We seek the pressure at which the volume per atom of WSeS (R3m) reaches 17.91 Å³ within 0.04 Å³, using calculations with PBE+D3(BJ) in GPAW. The accessible settings are limited to 0, 1, 2 and 3 GPa.

At 0 GPa, the first run yields 18.53 Å³.
The result is too high. It is known that pressure lowers the volume per atom, which points to 2 GPa. The run at 2 GPa gives 17.93 Å³.
With 17.93 Å³ at 2 GPa, the target of 17.91 Å³ is reached after two runs.